Among 13 crystals of three elements, one is sought whose volume per atom equals 13.7 Å³ to within 0.9 Å³. Candidates are calculated one by one with PET-MAD-S 1.6 in UPET.

The table gives the known mean atomic mass for every candidate.

```
candidate,structure,mean atomic mass (u)
Cd4PbS5,I4/mmm,82
CdHgS2,C2,94
Sc5InN6,C2/m,35
BaLu2Ti,P-6m2,134
Ti3Si3N8,Pm,24
Ti2NbN3,Pmmn,38
ScVH2,Pmmm,24
Sr3GeSe4,Pm-3m,81
Ba2CdAs2,Cmc2_1,107
Al2CuRh,P3m1,55
ZnCd4Se5,Imm2,91
TiSi7C8,P3m1,21
Rb6IBr5,C2/m,87
```

Among crystals of three elements, a higher mean atomic mass has mostly gone with a larger volume per atom in earlier results. The choice of candidates follows this.

For the first candidate, ScVH2, the calculated volume per atom is 10.3 Å³. To raise the value, a candidate with a higher mean atomic mass is taken: Ti2NbN3, at 38 u. The result is 9.9 Å³. The result for Ti2NbN3 moved away from the target, against the rule of thumb. The mean atomic mass is evidently not all that counts. The search continues. A value below the target calls for a higher mean atomic mass. The choice is Al2CuRh, whose mean atomic mass is 55 u, and its result is 14.0 Å³. The target was 13.7 Å³. This crystal meets it within the tolerance, so the search stops here.